We want to find the share of Si replaced by Ge that brings the mean nearest-neighbour distance of Si2N2O (Cmc2_1) to 1.6912 Å, give or take 0.0050 Å, using SevenNet-0 in SevenNet 0.13.0. Runs can be done at 0, 25, 50, 75 and 100 %, but not at any setting in between or beyond.

The search begins at 100 %, with a result of 1.8037 Å. The first run used the setting at one end of the range, and its value came out too high. That leaves only settings on one side, so the next run uses 50 %. It gives 1.7059 Å. Still short of the target in the same direction, we continue to 25 %, which gives 1.6909 Å. That is close enough to the target of 1.6912 Å, so the search ends after three runs.